For CuCSN (R3m), the share of S replaced by Se giving a density of 3.46 g/cm³ within 0.03 g/cm³ is sought by calculation (PET-OMat-S, UPET). Available settings for the runs: 0, 25, 50, 75 and 100 %. No other values can be run.

Starting at 75 %, the result is 3.34 g/cm³. Result too low, direction unknown from one point. Run at 100 % gives 3.47 g/cm³. That meets the target 3.46 g/cm³ within tolerance. Search stopped after two runs.